Among 11 aluminium vacancies, we look for one with a defect formation energy of 5.775 eV, to within 0.300 eV. Candidates are calculated one after another with PBEsol in VASP.

Earlier calculations give the outward shift of the neighbours of each candidate:

\begin{tabular}{lrrr}
\hline
candidate & crystal structure & defect & mean outward shift of neighbours (Å) \\
\hline
GaAlN2 & P3m1 & Al vacancy, +0.5\% biaxial strain in the (0001) plane, cell of 35 atoms & 0.24 \\
Al2GaN3 & Cm & Al vacancy (site 4 of 4), cell of 35 atoms & 0.20 \\
AlFe3N4 & R3m & Al vacancy, cell of 31 atoms & 0.14 \\
Al5Rh4Ir & P4/m & Al vacancy (next to 8 Rh), cell of 29 atoms & 0.00 \\
LaAl3Pd2 & P6/mmm & Al vacancy, cell of 35 atoms & -0.03 \\
Al5SbAs3P & Cm & Al vacancy (next to 2 As and 2 P), cell of 29 atoms & -0.18 \\
GaAlP2 & R3m & Al vacancy, cell of 27 atoms & -0.17 \\
Al6Pt6W & Cm & Al vacancy (site 1 of 4), cell of 25 atoms & -0.08 \\
Al2Cu & Pmmm & Al vacancy (next to 8 Al and 4 Cu), cell of 35 atoms & -0.06 \\
Al5Ag3 & Amm2 & Al vacancy (site 1 of 4), cell of 31 atoms & -0.04 \\
AlIn2SbP2 & P-3m1 & Al vacancy, cell of 23 atoms & 0.10 \\
\hline
\end{tabular}

Guide for the search: in earlier results for aluminium vacancies, a larger outward shift of the neighbours mostly came with a higher defect formation energy.

We start with the Al vacancy in Al5SbAs3P and obtain 4.027 eV. This is too low, so the next candidate has a larger outward shift of the neighbours: the Al vacancy in Al2Cu, at −0.06 Å. It gives 0.741 eV. The rule of thumb fails for the Al vacancy in Al2Cu, whose result moved away from the target. The outward shift of the neighbours is therefore not the only thing that counts. Since the value lies below the target, we move to a larger outward shift of the neighbours and take the Al vacancy in Al2GaN3, at 0.20 Å. It yields 9.498 eV. A straight line through the last two points reaches the target at an outward shift of the neighbours near 0.09 Å. Closest among the rest is the Al vacancy in AlIn2SbP2, with 0.10 Å, giving 2.146 eV. The linear estimate from the last two results places the target near an outward shift of the neighbours of 0.15 Å. The closest candidate left is the Al vacancy in AlFe3N4 (0.14 Å), which yields 5.897 eV. This crystal is the one sought, and the search ends.